Among 11 mercury-doped crystals, one with a maximum gap near the Fermi level of 0.8 eV (tolerance 0.1 eV) is sought. Candidates are calculated one by one using r2SCAN in VASP 6.6.1. For each candidate, the distance to the site's neighbours from earlier calculations is as follows.

| candidate | crystal structure | defect | mean distance to neighbours (Å) |
|---|---|---|---|
| ZnTe | P6_422 | Hg-doped, cell of 24 atoms | 2.84 |
| Li3AlH6 | R-3 | Hg-doped, cell of 40 atoms | 1.92 |
| AlIn3P4 | P-43m | Hg-doped, cell of 32 atoms | 2.55 |
| AlGa2InP4 | P-42m | Hg-doped, cell of 32 atoms | 2.53 |
| AlAgS2 | I-42d | Hg-doped, cell of 32 atoms | 2.53 |
| MgZn2CdS4 | P3m1 | Hg-doped, cell of 32 atoms | 2.53 |
| Na3BiO4 | P2/c | Hg-doped, cell of 32 atoms | 2.43 |
| Li2WSnO6 | R3 | Hg-doped, cell of 40 atoms | 2.19 |
| KGa3 | F222 | Hg-doped, cell of 24 atoms | 2.79 |
| ScGaCu2O4 | P-3m1 | Hg-doped, cell of 32 atoms | 2.29 |
| BP | wurtzite | Hg-doped, cell of 72 atoms | 2.32 |

For mercury-doped crystals, earlier results link a larger distance to the site's neighbours to a mostly smaller maximum gap near the Fermi level. The next candidate is chosen on that basis.

The first candidate is Hg-doped Na3BiO4. Its maximum gap near the Fermi level comes out as 0.6 eV. Since the result is below target, Hg-doped BP is chosen for its smaller distance to the site's neighbours of 2.32 Å. It gives 0.8 eV. This crystal meets the target, and no further candidates need to be checked.